Among 11 crystals that contain copper, which one reaches a minimum direct gap of 0.49 eV within 0.05 eV? The minimum direct gap is calculated for a single candidate at a time, using PBE+D3(BJ) in GPAW. Before these calculations, the structures were relaxed with a different method, PBE. For every candidate we already know the mean atomic mass, given in the following table.

| candidate | mean atomic mass (u) |
|---|---|
| GaCuAsCl (I2_12_12_1) | 60.91 |
| Cu2O (Pn-3m) | 47.70 |
| CuAgBr2 (R3m) | 82.81 |
| AlCuAsBr (I2_12_12_1) | 61.34 |
| AlGa3Cu4O8 (P-3m1) | 38.65 |
| Cu2SnO3 (Cc) | 48.97 |
| CaCu2O2 (I4_1/amd) | 39.83 |
| CuSbS2 (Pnma) | 62.36 |
| Cu3TeS3Cl (R3m) | 56.23 |
| Cu2ICl (Pmc2_1) | 72.36 |
| LiCuH2 (I-42d) | 18.13 |

Earlier results for crystals that contain copper show that those with a higher mean atomic mass mostly have a smaller minimum direct gap, and we use this to guide the choice. We start with AlGa3Cu4O8, which gives 1.64 eV. Too high, so we move to a higher mean atomic mass and try Cu2ICl (72.36 u). Its result is 0.52 eV. So this is the crystal in question, and no further candidates need to be checked.